At what biaxial strain in the (0001) plane does the strain normal to the plane of SiGe2Sn (R3m) come to 1.44 %? A result within 0.10 % is accepted, and each run is made with AM05 in SIESTA 5.4.2. It is assumed that runs are possible at -3, -1.5, +1.5 and +3 % and at no other settings.

At +3 %, the calculation yields -1.18 %. The next setting is fixed by the observation that a crystal that is stretched in a plane usually gets thinner across it. As the present value is too low, the run is made at -1.5 %. It gives 0.68 %.

The linear estimate from the last two runs is about -3.3 %. Since -3 % is the nearest available setting, it is chosen, and it gives 1.44 %. This value is accepted, as it lies within the tolerance of the target.